This section determines the pressure at which the density of WSnSe4 (P2/m) equals 7.132 g/cm³ to within 0.020 g/cm³, using rev-vdW-DF2 calculations in VASP. The available runs are restricted to 0, 1, 2 and 3 GPa, and no intermediate settings can be computed.

The initial run is made at 1 GPa and yields 7.330 g/cm³.

The current value is too high. It is known that pressure raises the density. The search therefore moves to 0 GPa, which yields 7.137 g/cm³. This meets the target: at 0 GPa the value is 7.137 g/cm³, after two runs in total.